Which of the crystals that contain molybdenum has the formation energy I am after

I want to find which of 11 crystals that contain molybdenum has a formation energy of −1.12 eV/atom, within 0.03 eV/atom. I calculate the formation energy for one candidate at a time with PET-OMat-S in UPET.

From earlier calculations I already have the mean nearest-neighbour distance of each candidate:

<table>
<tr><th>candidate</th><th>structure</th><th>mean nearest-neighbour distance (Å)</th></tr>
<tr><td>HfMo2N3</td><td>P6_3/mmc</td><td>2.207</td></tr>
<tr><td>VMoGe4</td><td>P2_1/m</td><td>2.589</td></tr>
<tr><td>NbWMoSi6</td><td>I4mm</td><td>2.630</td></tr>
<tr><td>NbCrMo2C2</td><td>P3m1</td><td>2.083</td></tr>
<tr><td>Ta3Mo3N4</td><td>P4mm</td><td>2.172</td></tr>
<tr><td>Ti2MoSiC2</td><td>P-6m2</td><td>2.211</td></tr>
<tr><td>W3Mo5N8</td><td>P3m1</td><td>2.175</td></tr>
<tr><td>Ti3MoN2</td><td>C222_1</td><td>2.040</td></tr>
<tr><td>HfWMo2N2</td><td>P4mm</td><td>2.175</td></tr>
<tr><td>TaNbW5Mo</td><td>R3m</td><td>2.751</td></tr>
<tr><td>W3Mo4</td><td>R-3m</td><td>2.706</td></tr>
</table>

I go by a trend among crystals that contain molybdenum: a larger mean nearest-neighbour distance usually comes with a higher formation energy.

First run: Ti2MoSiC2, with a formation energy of −0.67 eV/atom.

Above target. Next candidate: Ti3MoN2, mean nearest-neighbour distance 2.040 Å, which is smaller. It gives −1.11 eV/atom.

Close enough to −1.12 eV/atom. This is the one.